## Tuning the strain normal to the plane of YGa3In2N6 (P3m1) by biaxial strain in the (0001) plane

This section determines, by PET-MAD-S 1.6+D3(BJ) calculations in UPET 0.3.1, the biaxial strain in the (0001) plane that brings the strain normal to the plane of YGa3In2N6 (P3m1) to -0.994 % within 0.100 %. The set of permitted settings is restricted to -1.5, -0.75, +0.75 and +1.5 %.

At -1.5 % the calculation yields 1.005 %. Present result: too high. Relevant relation: a crystal that is stretched in a plane usually gets thinner across it. Next setting: +0.75 %. Result at +0.75 %: -0.522 %. A straight line through the two most recent runs puts the target at roughly +1.45 %. The next run uses +1.5 %, the closest possible setting, and yields -1.058 %. The deviation from -0.994 % is within the tolerance. The search is complete after three runs.